## Density among crystals of space group C2/m

Goal: find, among 10 crystals of space group C2/m, a crystal whose density is within 0.20 g/cm³ of 7.64 g/cm³. The density of each candidate is calculated separately with PBEsol in VASP. The mean atomic mass of each candidate, known beforehand, is listed here.

```
candidate   mean atomic mass (u)
MgTiO3                        24
AlGa2Ag3O6                    49
Ti2SiGeO8                     27
Co2Rh                         74
Cd3Ag2Sn                     112
LaInAu2O4                     89
FeCuS2O8                      26
CoNiSi4                       38
Hf2Ti2VN5                     57
Mg2CdC3N6                     23
```

Within crystals of space group C2/m, earlier results link a higher mean atomic mass to a higher density in most cases. Candidates are chosen with this in mind. The first candidate is CoNiSi4, with a density of 5.03 g/cm³. Since the value is below the target, the next candidate has a higher mean atomic mass: Co2Rh at 74 u, giving 10.55 g/cm³. From a straight line through the last two points, the target lies at a mean atomic mass of about 55 u, so Hf2Ti2VN5, the nearest remaining candidate at 57 u, is next and gives 9.45 g/cm³. Above target, so the search moves to AlGa2Ag3O6, with a lower mean atomic mass (49 u), and obtains 6.99 g/cm³. After four runs, the search ends without a match. The results and the guiding rule place the required mean atomic mass between 49 u and 57 u, but no untried candidate falls in that interval. The nearest value came from AlGa2Ag3O6, with 6.99 g/cm³.